Problem: among 9 crystals of space group Ama2 that contain tungsten, find one with a volume per atom within 0.050 Å³ of 16.294 Å³. Method: PBEsol, in VASP, calculating one candidate after another. To guide the search, we use the mean atomic mass of each candidate, which is already available:

```
candidate,mean atomic mass (u)
W3Mo,161.87
Fe3RuW2,106.05
NbW3,161.11
TaW3,183.12
TiW3,149.85
AlWMo2,100.68
Ta2PtW,185.20
ReW2Mo,162.46
WMo,139.90
```

We can be guided by a trend seen before in crystals of space group Ama2 that contain tungsten: those with a higher mean atomic mass mostly have a larger volume per atom. We start with AlWMo2. The calculation gives 15.014 Å³. We are below the target, so we move to TiW3, with a higher mean atomic mass of 149.85 u. Its result is 15.723 Å³. Since the value is too low, we look for a higher mean atomic mass. ReW2Mo, at 162.46 u, gives 15.503 Å³. Here the guide fails, since ReW2Mo moved away from the target. The mean atomic mass is only part of the story, so we keep searching. Since the value is too low, we look for a higher mean atomic mass. TaW3, at 183.12 u, gives 16.266 Å³. This is the crystal we were looking for, so the search ends after four runs.